## Determination of the share of Mg replaced by Cd that yields a target extinction coefficient at 193 nm in Mg2Si (antifluorite)

At which share of Mg replaced by Cd does the extinction coefficient at 193 nm of Mg2Si (antifluorite) come to 2.130, within 0.004? This is determined from MS-PBEl calculations carried out in VASP. Only the settings 0, 12.5, 62.5, 87.5 and 100 % are accessible to the calculations.

The initial run is made at 100 % and yields 1.961. The search began at an extreme of the available settings. The value obtained there was too low, which leaves only settings on one side. Of these, 87.5 % is taken next and gives 1.978. The change was in the right direction but insufficient, so the next run is made further on, at 62.5 %. It yields 2.019.

The last step was in the correct direction but too small. A further step to 0 % yields 2.143. Since the results at 0 % and 62.5 % bracket the target, an intermediate setting, 12.5 %, is chosen next. The value there is 2.133. The result is within the tolerance, so the search is complete after five runs.